## Locating a target mean nearest-neighbour distance among crystals with the rock-salt structure

One candidate at a time, the mean nearest-neighbour distance of 13 crystals with the rock-salt structure is calculated with WC in Quantum ESPRESSO until one lies within 0.0300 Å of 2.6436 Å.

Each candidate's mean atomic mass, known beforehand, appears in the table below.

| candidate | mean atomic mass (u) |
|---|---|
| GaN | 41.87 |
| TiAs | 61.39 |
| LaN | 76.46 |
| LiBr | 43.42 |
| CsF | 75.95 |
| ZrC | 51.62 |
| GaAs | 72.32 |
| GaSb | 95.74 |
| GaP | 50.35 |
| SrO | 51.81 |
| HgS | 116.33 |
| CsBr | 106.41 |
| TiN | 30.94 |

In earlier results for crystals with the rock-salt structure, the mean nearest-neighbour distance is mostly larger where the mean atomic mass is higher. This is used to choose the next candidate. The search opens with GaP, which gives 2.5496 Å. With the result too low, TiAs is chosen for its higher mean atomic mass of 61.39 u. It yields 2.5608 Å. The value lies below the target, so the search turns to a higher mean atomic mass and takes GaAs, at 72.32 u. This gives 2.6581 Å. Thus the crystal being looked for is found after three runs.